Among 12 crystals that contain barium, which one reaches a formation energy of −2.33 eV/atom, within 0.10 eV/atom? We calculate the formation energy with PBE in VASP 6.6.1, candidate by candidate. We already know the mean atomic mass of every candidate. It is listed below:

```
candidate              mean atomic mass (u)
Ba3SrTa2In2O12 (I4mm)                  64.2
BaCaNb2O6 (Amm2)                       45.9
BaSn (Cmcm)                           128.0
BaCeNCl3 (Ima2)                        66.3
BaReBi2 (I-4m2)                       185.4
BaTl2Co3Pb4 (Cmcm)                    155.2
Ba6NaSc (P-6m2)                       111.5
Ba2LaSbO6 (Fm-3m)                      63.1
Ba3GeO5 (I4/mcm)                       62.7
BaCaS2 (R-3m)                          60.4
BaNiSnTe4 (I-4)                       117.9
BaZr2SnO6 (P4/mmm)                     53.4
```

Among crystals that contain barium, a higher mean atomic mass mostly goes with a higher formation energy. Earlier results show this. It guides which candidate to try next.

The search begins with Ba2LaSbO6, which gives −2.61 eV/atom. Below the target, so we move to a higher mean atomic mass. Ba3SrTa2In2O12 (64.2 u) yields −2.60 eV/atom. We are below the target. We pick a crystal with a higher mean atomic mass. That is Ba6NaSc, with 111.5 u, and it gives 0.18 eV/atom. Drawing a straight line through the last two results gives about 68.8 u for the mean atomic mass. Of those left, BaCeNCl3 (66.3 u) is nearest: −2.02 eV/atom. The search ends here without a match. From the results so far and the rule that guided the search, the wanted crystal should have a mean atomic mass between 64.2 u and 66.3 u. None of the untried candidates has a mean atomic mass in that range. The closest result was that of Ba3SrTa2In2O12, at −2.60 eV/atom.